## Finding a given Young's modulus among crystals of the CdI2 type

Search among 16 crystals of the CdI2 type for a Young's modulus of 25.5 GPa (tolerance 2.0 GPa). Each candidate run separately, rev-vdW-DF2 in VASP 6.6.1. Earlier calculations give the following mean nearest-neighbour distance for the candidates.

| candidate | mean nearest-neighbour distance (Å) |
|---|---|
| PtSe2 | 2.54 |
| VS2 | 2.34 |
| HfTe2 | 2.88 |
| MgI2 | 2.93 |
| ZrTe2 | 2.90 |
| WSe2 | 2.56 |
| FeBr2 | 2.60 |
| ZrSe2 | 2.70 |
| CoI2 | 2.65 |
| MgCl2 | 2.51 |
| TaSe2 | 2.61 |
| TiSe2 | 2.55 |
| SnSe2 | 2.75 |
| PtS2 | 2.40 |
| SiSe2 | 2.49 |
| TiS2 | 2.42 |

For crystals of the CdI2 type, earlier results give a trend: where the mean nearest-neighbour distance is larger, the Young's modulus is mostly lower. The choice of candidates follows this.

1. Began with PtSe2, which gives 92.4 GPa.
2. Above target, so larger mean nearest-neighbour distance next: MgI2, mean nearest-neighbour distance 2.93 Å, gives 26.2 GPa.

This crystal fits. No further candidates checked.